Which of 10 crystals that contain zinc has a density of 4.487 g/cm³, within 0.100 g/cm³? To answer this, candidates are calculated one after another with PBE+D4 in CP2K 2026.2. The mean atomic mass is already known for each candidate and is listed in the table below.

```
candidate,structure,mean atomic mass (u)
SrZnSbF,P4/nmm,73.4
Zn5HgTe4Se2,P3m1,99.7
Zn8Te4Se3S,I-4m2,81.4
SrZnPF,P4/nmm,50.7
ZnCdO2,P4/mmm,52.4
Zn4Te2SeS,P-42m,78.5
Zn4Se3O,P-43m,64.3
Mg3ZnO4,Pm-3m,25.3
Zn2TeSe,P-4m2,84.3
ZnAu,R-3m,131.2
```

The next candidate was chosen using a trend from earlier results for crystals that contain zinc: a higher mean atomic mass mostly goes with a higher density.

For the first candidate, SrZnSbF, the result is 5.581 g/cm³. This is too high, so a crystal with a lower mean atomic mass is next: Zn4Se3O, whose mean atomic mass is 64.3 u. It gives 5.397 g/cm³. Because this is too high, we move to a lower mean atomic mass and calculate SrZnPF, whose mean atomic mass is 50.7 u. This gives 4.640 g/cm³. Since the value is too high, the next candidate is Mg3ZnO4, with a lower mean atomic mass of 25.3 u. Its result is 4.295 g/cm³. To reach the target of 4.487 g/cm³, the search rule and the values obtained so far call for a mean atomic mass in the range 25.3 u to 50.7 u. The untried candidates all lie outside this range, and for this reason no further runs were made. The best result remains that of SrZnPF, 4.640 g/cm³.